This search runs through 12 crystals that contain aluminium one by one. It stops at a minimum direct gap of 4.23 eV, within 0.20 eV. All calculations use PBE0 in VASP 6.6.1. Before these calculations, each structure was relaxed with r2SCAN.

The mean atomic mass of all candidates is already at hand:

| candidate | mean atomic mass (u) |
|---|---|
| ScAl3Ga2N6 (C2/m) | 29.1 |
| Al3GaP4 (Cm) | 34.3 |
| Mg3Zn3Al4N8 (C2) | 27.2 |
| AlAgS2 (P6_3/mmc) | 49.7 |
| Al3InN4 (Cm) | 31.5 |
| ScAl3O6 (Cm) | 22.2 |
| AlGaIn2P4 (R3m) | 56.3 |
| Sc4AlIn3N8 (Pm) | 41.5 |
| Sc3Al2InN6 (C2) | 32.3 |
| AlIn5Sb6 (Cm) | 111.0 |
| AlGaIn4Sb6 (Cm) | 107.2 |
| AlIn5As6 (Cm) | 87.6 |

Among crystals that contain aluminium, a higher mean atomic mass mostly goes with a smaller minimum direct gap. Earlier results show this. The choice of candidate follows it.

Sc4AlIn3N8 is calculated first. It gives 3.12 eV. The result is too low. Next is ScAl3O6, with a lower mean atomic mass (22.2 u). It gives 7.08 eV. Linear estimate for the mean atomic mass: about 36.1 u. Nearest remaining candidate: Al3GaP4, at 34.3 u. Result: 3.34 eV. Fitting a straight line to the last two points gives a mean atomic mass of about 31.4 u. Al3InN4, at 31.5 u, is the nearest match left. It yields 4.43 eV. The result matches 4.23 eV. This crystal is the answer.